For Al2In3P5 (R3m), the question is which biaxial strain in the (11-20) plane yields a band gap of 1.327 eV, within 0.020 eV. The answer is sought through G0W0@PBEsol calculations performed with VASP. The geometries were not optimised in these runs but taken from relaxations performed with r2SCAN. Only the settings -3, -2, -1 and 0 % are accessible to the calculations.

The first run, at −1 %, gives 1.485 eV.

Since the value is too high and the direction is not yet known, −3 % is tried next. The result is 1.130 eV.

On a linear estimate from the last two runs, about −1.9 % is required. The run at −2 %, closest to this, gives 1.317 eV.

This meets the target within the tolerance. The search concludes after three runs.